Among 12 crystals of four elements, the one with a maximum zone-centre phonon frequency without LO shift of 682 cm⁻¹, within 20 cm⁻¹, is sought. The maximum zone-centre phonon frequency without LO shift is calculated for one candidate at a time with SevenNet-l3i5 in SevenNet. Earlier calculations provide the mean nearest-neighbour distance of every candidate, as summarised in the table below.

```
candidate            mean nearest-neighbour distance (Å)
Ti2NbWO8 (Immm)                                   1.9981
CaW2PbS6 (P4/mmm)                                 2.5596
MgZnGe2O6 (C2/c)                                  1.8180
TaAg2SbO6 (R-3)                                   2.0856
InBiSO2 (I4mm)                                    2.3983
HfZn2SiO6 (R3)                                    1.8927
Al4CoNi2Pt (I4/mmm)                               2.5476
Mg2Zn3TeSe4 (R3m)                                 2.5379
BaSrRu2O6 (Amm2)                                  2.1396
Co2Pt2Si3Ge (Pm)                                  2.3283
Hf3Al2W3C4 (P3m1)                                 2.3111
Hf2V2SiGe (P4mm)                                  2.6194
```

Among crystals of four elements, earlier results indicate that the maximum zone-centre phonon frequency without LO shift is mostly lower where the mean nearest-neighbour distance is larger. This trend was used in selecting candidates. The calculation for Al4CoNi2Pt, chosen as the first candidate, gives 362 cm⁻¹. This result is too low, so a crystal with a smaller mean nearest-neighbour distance is taken next: Ti2NbWO8, with a mean nearest-neighbour distance of 1.9981 Å. It gives 680 cm⁻¹. This is within the tolerance of the target, 682 cm⁻¹, and this crystal is therefore identified as the one sought. The search ended after two runs.